Finding the biaxial strain in the (10-10) plane at which FePd (R-3m) reaches a target mean nearest-neighbour distance

Which biaxial strain in the (10-10) plane gives FePd (R-3m) a mean nearest-neighbour distance of 2.6350 Å, within 0.0040 Å? Runs with MEAM in LAMMPS are carried out until this is settled. Runs are available at -3, -2, -1 and 0 % and at no other settings.

We begin at 0 % and obtain 2.6608 Å.
It is known that stretching a crystal usually moves its atoms apart. With the present value too high, the search therefore continues with -2 %, and the result is 2.6075 Å.
A linear estimate from the last two runs places the target near -1.0 %. We therefore run at -1 %, the closest setting available, and obtain 2.6341 Å.
This result lies within the tolerance of the target, and the search ends here.